### Selecting among crystals that contain bismuth a crystal with a chosen Young's modulus

In this example we ask which of 12 crystals that contain bismuth has a Young's modulus of 188.6 GPa, within 3.0 GPa. The Young's modulus is calculated for one candidate at a time, using SevenNet-l3i5+D3(BJ) in SevenNet 0.13.0. The following table gives the mean nearest-neighbour distance for every candidate. These values were obtained in earlier calculations.

| candidate | structure | mean nearest-neighbour distance (Å) |
|---|---|---|
| Bi2Te3 | R-3m | 3.1061 |
| Al2GaBi3 | Imm2 | 2.7563 |
| Ge3SnBi4O14 | R-3m | 2.0312 |
| Bi4Te2Se3S | Pm | 2.9045 |
| Bi2Se3 | R-3m | 2.9057 |
| GeSnBi4Te8 | Cm | 3.0322 |
| BiSb3Te4Se2 | Pm | 2.9472 |
| Bi2S3 | R-3m | 2.7761 |
| BiSbBr2O2 | Imma | 2.5368 |
| BiSbTe3 | P2/m | 3.0549 |
| NaBiO3 | R-3c | 2.1610 |
| BiSb3Te2Se4 | Pm | 2.8597 |

To choose among the candidates, we can draw on earlier results for crystals that contain bismuth. In these, crystals with a larger mean nearest-neighbour distance mostly have a lower Young's modulus.

We begin with BiSbTe3. Its Young's modulus comes out as 42.2 GPa. Since the value is too low, the next candidate should have a smaller mean nearest-neighbour distance. We take Ge3SnBi4O14 (2.0312 Å) and find 190.0 GPa. Its value matches the target of 188.6 GPa within the tolerance, so this crystal is the one we sought.